Calculations with HSE06@PBE in GPAW 26.7.0 were used to determine at which biaxial strain in the (0001) plane the band gap of GaBP2 (R3m) came to 1.030 eV, within 0.030 eV. The crystal structures had been relaxed with PBE before these calculations were made. The calculations were restricted to the settings -2, -1, 0, +1 and +2 %, and no other values were accessible.

The search began at 0 %, which gave 1.178 eV.

Too high a value had been obtained, and with only one run the direction was unclear. At -1 %, the second run gave 1.021 eV. This met the target within the tolerance, which concluded the search.